### Screening crystals of space group P2_13 for a target volume per atom

Which of 11 crystals of space group P2_13 has a volume per atom within 0.200 Å³ of 17.394 Å³? Candidates are calculated one by one with PET-OMAD-S in UPET.

For each candidate, the mean atomic mass is available in advance:

| candidate | mean atomic mass (u) |
|---|---|
| PtSi | 111.6 |
| AlCu | 45.3 |
| PdSeS | 72.5 |
| AlRu | 64.0 |
| BaPtGe | 135.0 |
| NiSbS | 70.8 |
| PdAsSe | 86.8 |
| IrSbS | 115.3 |
| PdAsS | 71.1 |
| PtGe | 133.9 |
| MoSeO | 63.6 |

Earlier results for crystals of space group P2_13 show that those with a higher mean atomic mass mostly have a larger volume per atom. This guides the choice of the next candidate.

PdSeS is calculated first and gives 18.057 Å³. The result is too high, so the next candidate has a lower mean atomic mass: MoSeO, at 63.6 u. It gives 14.271 Å³. On a linear estimate, the target corresponds to a mean atomic mass of about 70.9 u. Among the candidates not yet tried, NiSbS is closest with 70.8 u. Its result is 16.766 Å³. Fitting a straight line to the last two points gives a target mean atomic mass near 72.6 u. PdAsS, with 71.1 u, is the nearest candidate left and gives 17.387 Å³. The value falls inside the tolerance. This is the crystal the search was for.